**Finding the strain along [001] under uniaxial stress at which TaAl3 (I4/mmm) reaches a wanted density**

At which strain along [001] under uniaxial stress does the density of TaAl3 (I4/mmm) reach 6.477 g/cm³, within 0.004 g/cm³? We answer this with EAM calculations in LAMMPS. Runs can be performed at -2, -1, 0, +1 and +2 %, but not at any intermediate setting.

We start at 0 %, which gives 6.457 g/cm³. The value we have is too low, and stretching a crystal usually lowers its density. This places the next run at −1 %, which returns 6.478 g/cm³. This matches the target of 6.477 g/cm³ within the tolerance, so the search ends. Between the calculated points, a value of exactly 6.477 g/cm³ corresponds to about −0.95 %.